Searching crystals that contain gallium for a target maximum zone-centre phonon frequency without LO shift

Calculations with MACE-MPA-0 in MACE are run on one candidate at a time to find which of 11 crystals that contain gallium has a maximum zone-centre phonon frequency without LO shift of 210 cm⁻¹, within 10 cm⁻¹.

The known mean atomic masses of the candidates are given in the table that follows.

| candidate | structure | mean atomic mass (u) |
|---|---|---|
| GaInBi2 | P3m1 | 151 |
| GaSbN2 | R3m | 55 |
| Al3Ga5As4P4 | R3m | 53 |
| Ga2Fe3Co3Ni2 | P4mm | 60 |
| Ga3Fe3N4Cl4 | Imm2 | 41 |
| Y4AlGaAs6 | P3m1 | 75 |
| Al4Ga2As5P | Cm | 54 |
| GaFe2P | P2_1 | 53 |
| ZnGa2GeO6 | I4/m | 37 |
| GaSb2P3 | P-6m2 | 68 |
| Ga7SbAs3N3 | R3m | 63 |

In earlier results for crystals that contain gallium, a lower maximum zone-centre phonon frequency without LO shift mostly appears together with a higher mean atomic mass, and the search used this relation to decide which candidates to calculate.

Calculating GaFe2P first yields a maximum zone-centre phonon frequency without LO shift of 328 cm⁻¹.

To bring the value down, the search turns to GaSb2P3, which has a higher mean atomic mass of 68 u. Its result is 208 cm⁻¹.

With this the search ended, since this crystal meets the target of 210 cm⁻¹, after two runs in total.